Among 16 crystals of space group Cmmm, I looked for one with a volume per atom of 24.39 Å³ (within 0.70 Å³), calculating candidates one by one with PBE in the unnamed plane-wave code. Each candidate's mean atomic mass, which was available beforehand, is given below.

\begin{tabular}{lr}
\hline
candidate & mean atomic mass (u) \\
\hline
TiTa7 & 164.31 \\
AlRu & 64.03 \\
CsH5 & 22.99 \\
GaH3 & 18.19 \\
Ta2Al5 & 70.97 \\
NiGe & 65.66 \\
Cd & 112.41 \\
NaMg2Si2 & 25.55 \\
Zn3CdO & 64.91 \\
Be2B3 & 10.09 \\
CaS2 & 34.73 \\
MoH3 & 24.74 \\
ZnS & 48.72 \\
AlC & 19.50 \\
ZnSn2N2 & 66.16 \\
YTiGeAs3 & 72.36 \\
\hline
\end{tabular}

For crystals of space group Cmmm, previous results indicate that the mean atomic mass and the volume per atom tend to rise together: where the mean atomic mass is higher, the volume per atom is mostly larger as well. This informs the order of candidates.

Starting with YTiGeAs3, the result is 25.31 Å³. Since the result is above the target, I chose a crystal with a lower mean atomic mass, namely ZnSn2N2 (66.16 u), which gave 24.90 Å³. That matches the target of 24.39 Å³, so this crystal is the one looked for.